Search across crystals that contain potassium for a given elastic constant C11

This workflow searches 14 crystals that contain potassium for an elastic constant C11 of 121 GPa, accepting results within 10 GPa. Each candidate is calculated in turn with r2SCAN in the unnamed code. The formation energy of each candidate is known from earlier calculations and is listed below.

| candidate | structure | formation energy (eV/atom) |
|---|---|---|
| KLaSn2O6 | P4/mmm | −2.3703 |
| KNaTa2O6 | P4/mmm | −2.8993 |
| ThK2F6 | P-62m | −3.8950 |
| KLaHf2Se6 | P4/mmm | −1.5820 |
| K2O | antifluorite | −1.1649 |
| K2ZnCdSb2 | P-6m2 | −0.4941 |
| Rb2KTaNb2O9 | P3m1 | −2.7683 |
| KNbO3 | R3m | −2.7781 |
| KInSe2 | R-3m | −1.0563 |
| KTiS2 | P-3m1 | −1.5619 |
| K2TaSbO6 | Fm-3m | −2.3427 |
| KZnF3 | cubic perovskite | −2.8339 |
| KMgBi | P4/nmm | −0.6256 |
| K4CdAs2 | R-3m | −0.5546 |

The choice of candidate is guided by earlier results for crystals that contain potassium: in these, the formation energy and elastic constant C11 mostly move in opposite directions, so a higher formation energy points to a lower elastic constant C11. The first candidate is KMgBi, with a calculated elastic constant C11 of 53 GPa. The result lies below the target. We therefore move to a lower formation energy and try K2O (−1.1649 eV/atom), which gives 67 GPa. The last two results, joined by a straight line, indicate a formation energy of around −3.2451 eV/atom. The closest candidate still available is KNaTa2O6 (−2.8993 eV/atom). Its result is 470 GPa. Linear estimate for the formation energy at the target: about −1.3973 eV/atom. Nearest remaining candidate: KTiS2, at −1.5619 eV/atom, giving 107 GPa. From the last two results, a linear estimate places the target at about −1.6135 eV/atom in formation energy. Among those left, KLaHf2Se6 is nearest, with −1.5820 eV/atom, and returns 127 GPa. With this result inside the tolerance, the crystal sought has been found.